One of 15 crystals of space group C2 is to be found whose Young's modulus is 164.26 GPa, to within 9.00 GPa. PET-OMat-S calculations in UPET 0.3.1 treat one candidate at a time.

The volume per atom of each candidate is known from earlier calculations and listed below.

| candidate | volume per atom (Å³) |
|---|---|
| In4CuAuSn4 | 25.1 |
| AlGa2In5Te8 | 32.0 |
| Cd2Cu3AgSn2Se8 | 26.2 |
| AlInCdTe2S2 | 30.4 |
| Ge3Sn3N8 | 13.5 |
| Al3Mo3Si2Ge | 14.7 |
| Zr2HfTiSi4Ge4 | 16.9 |
| TaNbP2 | 16.0 |
| Al3Ga3In2As8 | 25.1 |
| HfSiGe2O8 | 17.9 |
| VCo2Ni2Mo | 11.8 |
| HfTi3Si4Ge4 | 15.7 |
| ZnHg2Se3 | 27.2 |
| MgIn2Se2S2 | 28.0 |
| V4Pd5Pt3 | 14.5 |

Earlier results for crystals of space group C2 show that those with a larger volume per atom mostly have a lower Young's modulus. This guides the choice.

Al3Ga3In2As8 is calculated first and gives 84.87 GPa.

To raise the result, the next crystal has a smaller volume per atom: HfSiGe2O8, 17.9 Å³, giving 34.30 GPa.

Here the rule of thumb fails: HfSiGe2O8 moved the result away from the target. Volume per atom is not the whole story. The search goes on. Since the value is too low, the next candidate has a smaller volume per atom: Ge3Sn3N8, with 13.5 Å³. Result: 169.32 GPa.

That is the crystal we were looking for, found after three runs.